Screening films that contain nitrogen by ionisation energy

Using the unnamed code with r2SCAN, we calculate the ionisation energy of 9 films that contain nitrogen, one at a time, looking for a value of 3.88 eV within 0.07 eV.

From previous calculations we already know the mean nearest-neighbour distance of each candidate. These values are collected in the following table.

```
candidate        crystal structure                    film  mean nearest-neighbour distance (Å)
Sc4AlN5(100)                  I4/m                   6.9 Å                                2.054
ScInN2(110)                 P4/mmm                   6.8 Å                                2.238
Mg2TaN3(010)                  C2/m                   9.2 Å                                2.042
HfNF(110)             half-Heusler                  16.3 Å                                2.161
AlGa2P2N(010)                    –  12 Å, N at the surface                                2.136
Al3InN4(11-20)                P3m1                   6.4 Å                                1.855
Sc4InN5(110)                I4/mmm                   9.1 Å                                2.197
Sc3GaIn2N6(100)               C2/m                   4.8 Å                                2.122
AlN(110)               zinc blende                  18.6 Å                                1.866
```

For films that contain nitrogen, previous calculations suggest that as the mean nearest-neighbour distance rises, the ionisation energy tends to fall. We choose the next candidate on that basis.

Our first candidate, AlGa2P2N(010), gives 5.08 eV. Too high. A larger mean nearest-neighbour distance should help, so Sc4InN5(110) is next, with a mean nearest-neighbour distance of 2.197 Å. It gives 3.95 eV. This is the crystal we were looking for, so the search stops here.